We're looking among 12 crystals of space group P4/mmm for one with a volume per atom of 21.41 Å³, give or take 0.80 Å³. Each candidate is calculated with PBE in the unnamed code, one after the other. What we already know for every candidate is the mean atomic mass, listed here.

| candidate | mean atomic mass (u) |
|---|---|
| Mo2Ge | 88.18 |
| TaBiO | 135.31 |
| B2C | 11.21 |
| EuAlIr | 123.72 |
| Be3CdF | 31.69 |
| SnO2 | 50.24 |
| Ga5InP6 | 54.11 |
| CaZrGe | 67.98 |
| MgCd5O6 | 56.86 |
| OsH6 | 28.04 |
| SrMo | 91.78 |
| YAuS2 | 87.50 |

The choice is guided by earlier results for crystals of space group P4/mmm, in which a higher mean atomic mass mostly came with a larger volume per atom.

1. The first candidate is MgCd5O6, which gives 13.03 Å³.
2. Too low. We go to a higher mean atomic mass and take SrMo, whose mean atomic mass is 91.78 u. That gives 23.02 Å³.
3. If we draw a straight line through the last two points, the target sits at a mean atomic mass near 86.15 u. The closest remaining candidate is YAuS2, at 87.50 u, which gives 21.06 Å³.

That is within the tolerance, so this crystal is the one we were looking for, found after three runs.